**Target density of states near the Fermi level among crystals that contain antimony**

Which of 11 crystals that contain antimony has a density of states near the Fermi level of 0.23 states/eV per atom, within 0.02 states/eV per atom? Candidates are calculated one at a time with rev-vdW-DF2 in CP2K 2026.2.

The following table gives the mean atomic mass of every candidate, known in advance.

| candidate | structure | mean atomic mass (u) |
|---|---|---|
| InPt2Sb | Pmn2_1 | 156.69 |
| GaGe2SbTe5 | P3m1 | 108.30 |
| LiPd2Sb | Heusler | 85.39 |
| GeSb2Te4 | R-3m | 118.08 |
| WSbBr | P-6m2 | 128.50 |
| TaSbAs2F2 | P-6m2 | 81.76 |
| Ba2VSbN4 | P4mm | 62.92 |
| WMoSb2I2 | P-6m2 | 129.52 |
| AlIn3Sb2N2 | Cmm2 | 80.37 |
| Cu6SnSb | Pmm2 | 77.72 |
| GaSbTe2Se | Imm2 | 105.13 |

The choice is guided by earlier results for crystals that contain antimony: a higher mean atomic mass there mostly comes with a higher density of states near the Fermi level.

Starting with TaSbAs2F2, the result is 0.28 states/eV per atom. Next, with a lower mean atomic mass: Cu6SnSb (77.72 u), giving 0.24 states/eV per atom. The crystal therefore meets the target 0.23 states/eV per atom, which completes the search.